The target is a mean nearest-neighbour distance of 2.3480 Å for NiPdGe2 (P2_1/m), with a tolerance of 0.0020 Å. The pressure is varied, and each setting is calculated with HSE06 in the unnamed plane-wave code. Only the values 0, 3, 6 and 12 GPa can be sampled in the calculations.

We start at 0 GPa. The result is 2.3903 Å. The value so far is too high. We know that pressure usually brings the atoms closer together. The next run therefore used 3 GPa. It gave 2.3790 Å. A linear estimate from the last two runs puts the target near 11.2 GPa. The closest setting is 12 GPa. It gives 2.3484 Å. This result lies close enough to the target of 2.3480 Å. The search stops after three runs.